Tuning the Debye temperature of In2AsP (Pmn2_1) through the share of In replaced by Ga

In this section I look for the share of In replaced by Ga that brings the Debye temperature of In2AsP (Pmn2_1) to 324.27 K, within 6.00 K, with calculations done in the unnamed code at the r2SCAN level. Only the settings 0, 25, 50, 75 and 100 % were available for the runs.

Starting at 0 %, the calculation returns 271.70 K. A value below the target was obtained in the first run, which used a setting at one end of the range. The search is therefore continued on the one remaining side, with 50 %. The result is 321.85 K. This is close enough to the target of 324.27 K, so the search ended after two runs.